For FeNi3 (Cu3Au type), the biaxial strain in the (001) plane is sought at which the volume per atom equals 10.753 Å³ to within 0.010 Å³. The volume per atom is calculated with rev-vdW-DF2 using VASP. No settings other than -1, 0, +1 and +2 % could be computed in this series.

A first calculation was made at 0 %. It gave 10.852 Å³.

It is known that stretching a crystal usually gives it more volume. As the present value is too high, the search moved to −1 %, which gave 10.755 Å³. The result agrees with the target of 10.753 Å³ within the tolerance, so no further runs are needed. The search took two runs.